Among 13 crystals of three elements, one with a mean nearest-neighbour distance of 2.5265 Å is sought. The tolerance is 0.0300 Å. Calculations run one by one with the unnamed plane-wave code and r2SCAN. Already known for all candidates is the mean atomic mass. It appears in the table.

```
candidate  structure  mean atomic mass (u)
SrTiO3        I4/mcm                  36.7
Na2PdC2        P-3m1                  35.3
AlBAs2           R3m                  46.9
K4PCl           R-3m                  37.1
ZrWC2           R-3m                  74.8
Mo3As2P        P-62c                  78.1
ZrCuGe2       P4/nmm                  75.0
Ti3VO8          P2/m                  26.9
Na3CuBr4       P-43m                  56.5
ZrNbGe4         F222                  79.1
Co3InN         Pm-3m                  61.1
Al3InN4         Amm2                  31.5
Hf3MoN4       Pmn2_1                  85.9
```

For crystals of three elements, the mean atomic mass and the mean nearest-neighbour distance tend to rise together. A higher mean atomic mass usually means a larger mean nearest-neighbour distance. The search uses this pattern.

The search starts with AlBAs2. The result is 2.1837 Å.

The target is higher. Hence Co3InN is tried, whose mean atomic mass is higher at 61.1 u. Its value is 2.0689 Å.

The step to Co3InN went the wrong way. The rule of thumb does not always hold. The mean atomic mass is one factor among others. A result that is too low calls for a higher mean atomic mass. The candidate ZrNbGe4 has 79.1 u. It yields 2.6786 Å.

The last two results, joined by a straight line, suggest a mean atomic mass of about 74.6 u. Among those left, ZrWC2 (74.8 u) is closest, and it gives 2.2304 Å.

The linear estimate from the last two results is a mean atomic mass of roughly 77.6 u. Mo3As2P, with 78.1 u, is the closest of those left, and its result is 2.5098 Å.

The candidate Mo3As2P meets the target with 2.5098 Å. The search took five runs.